## Dependence of the minimum direct gap of CsSrBr3 (P1) on pressure

The aim is to find the pressure at which the minimum direct gap of CsSrBr3 (P1) reaches 5.14 eV, within 0.02 eV. This is determined by calculations with r2SCAN in Quantum ESPRESSO. The crystal structures used here had previously been relaxed with PBE. Only the settings 0, 1, 2 and 4 GPa can be used for the runs.

An initial calculation at 0 GPa resulted in 4.96 eV.

The first run was made at the extreme end of the available settings, and its result was too low. Only settings on one side therefore remain, and 1 GPa was taken next. It gave 5.06 eV.

A linear estimate from the last two results places the target near 1.8 GPa. The closest available setting is 2 GPa, which gave 5.15 eV.

This is within the tolerance of the target, and the search was ended after three runs.